Screening crystals that contain tellurium by c-axis Drude plasma energy

Question: which of 10 crystals that contain tellurium has a c-axis Drude plasma energy of 2.18 eV, within 0.20 eV? The c-axis Drude plasma energy is calculated one candidate at a time with PBE+D3(BJ) in VASP. From earlier calculations, the Fermi velocity of each candidate is known:

```
candidate	structure	mean Fermi velocity (×10⁵ m/s)
ZrTeSe	P3m1	4.2
PdTeSe	P3m1	6.3
TaTe2	R-3m	5.0
IrTe2	CdI2 type	6.1
TaTe2	R3m	2.7
ZrTe2	CdI2 type	5.4
PtTeS	P3m1	4.9
RhTe2	CdI2 type	6.6
PdTe2	CdI2 type	6.8
NbTe2	R3m	2.5
```

Earlier results for crystals that contain tellurium show that those with a higher Fermi velocity mostly have a higher c-axis Drude plasma energy. This guides the choice of the next candidate.

1. First candidate: ZrTeSe, c-axis Drude plasma energy 0.93 eV.
2. Too low. ZrTe2, whose Fermi velocity is 5.4 ×10⁵ m/s, is higher in Fermi velocity and gives 2.17 eV.

This crystal matches the target within the tolerance, which ends the search after two runs.